For ZnSnO3 (R3c), the minimum direct gap should be 1.03 eV, within 0.02 eV. Which biaxial strain in the (11-20) plane gives this? PBEsol calculations in the unnamed plane-wave code are used to find out. The choice of setting is limited to 0, +1, +2 and +3 %.

At 0 %, the first run gives 1.25 eV.

Run one used an end setting and came out too high. That leaves settings on one side only. Next is +1 %, which gives 1.14 eV.

From the last two runs, a straight line puts the target at about +2.0 %. The nearest setting is +2 %. There we get 1.03 eV.

The result is close enough to 1.03 eV. The search ends after three runs.